# Screening point defects in crystals that contain silicon by maximum gap near the Fermi level

I searched 15 point defects in crystals that contain silicon for a maximum gap near the Fermi level of 0.433 eV, with a tolerance of 0.090 eV, calculating one candidate at a time with PBEsol in GPAW. From earlier calculations I already had the distance to the site's neighbours of each candidate:

```
candidate  crystal structure                                                              defect  mean distance to neighbours (Å)
Si5Ge3                    Pm                                                               5% As                           2.4676
SiC                   P6_3mc  In-doped, +1% biaxial strain in the (0001) plane, cell of 32 atoms                           2.1180
SiGeO4                  P2_1                                           N-doped, cell of 24 atoms                           1.7841
ZnSiO3                   R32                                                              25% Al                           1.9264
Si11Ge                  Pmm2                                           P-doped, cell of 24 atoms                           2.3390
Zr3Si3N8                  R3                                           O-doped, cell of 28 atoms                           1.9931
SiGe             zinc blende                                                            6.25% Bi                           2.7002
Si2Ge3Sn                  Cm                                                              25% Al                           2.5004
Si4PbC5                  I-4                                                               20% N                           1.9423
SiGe5C6                 P31m                                                            6.67% Al                           2.0064
Si2GeN4                  R3m                                           O-doped, cell of 28 atoms                           2.0065
Si3Ge2                  C2/m                                          Ga-doped, cell of 30 atoms                           2.4154
Si5Sn                  I-4m2                                          Sb-doped, cell of 30 atoms                           2.5744
Si4GeC5                  I-4                                          In-doped, cell of 40 atoms                           2.1497
Si                   diamond                                                             1.85% P                           2.3527
```

Earlier results for point defects in crystals that contain silicon suggest that the maximum gap near the Fermi level is mostly smaller when the distance to the site's neighbours is larger. That guided my choice.

First I calculated Si4PbC5 with 20% N and got 2.140 eV. Since the value is too high, the next choice is Si with 1.85% P, whose distance to the site's neighbours is larger at 2.3527 Å. The result is 0.406 eV. So this crystal is the answer, after two runs.